**Selecting from carbon interstitials in crystals that contain boron by their defect formation energy**

We look for a defect formation energy of 6.4 eV, to within 0.2 eV, among 11 carbon interstitials in crystals that contain boron, calculating the candidates one by one with r2SCAN in VASP. Earlier calculations provide the maximum shift of a host atom of every candidate. We collect them in the following table.

```
candidate  crystal structure                            defect  max. shift of a host atom (Å)
YSc3B8                P6/mmm  C interstitial, cell of 25 atoms                           0.43
YB6                    Pm-3m  C interstitial, cell of 29 atoms                           0.41
RuB2                    Pmmn  C interstitial, cell of 25 atoms                           0.31
NbB2                  P6/mmm  C interstitial, cell of 25 atoms                           0.19
ScBC                P6_3/mmc  C interstitial, cell of 25 atoms                           0.68
RuReB4                 P-6m2  C interstitial, cell of 25 atoms                           0.86
TiNbB4                P6/mmm  C interstitial, cell of 25 atoms                           0.16
MoB2                  P6/mmm  C interstitial, cell of 25 atoms                           0.43
TiB2                  P6/mmm  C interstitial, cell of 25 atoms                           0.14
VB2                   P6/mmm  C interstitial, cell of 25 atoms                           0.19
Hf4BC3                 Pm-3m  C interstitial, cell of 33 atoms                           2.25
```

Among carbon interstitials in crystals that contain boron, a larger maximum shift of a host atom has mostly gone together with a lower defect formation energy in earlier results. This helps us decide which candidate to try. Our first choice is the C interstitial in RuB2. Its defect formation energy is 5.5 eV. The value is too low. The C interstitial in TiNbB4 has a smaller maximum shift of a host atom, namely 0.16 Å, so it comes next, giving 6.1 eV. Since this falls short, the next candidate should have a smaller maximum shift of a host atom. We take the C interstitial in TiB2, with 0.14 Å, and get 6.3 eV. With this result inside the tolerance, the search has found its crystal after three runs.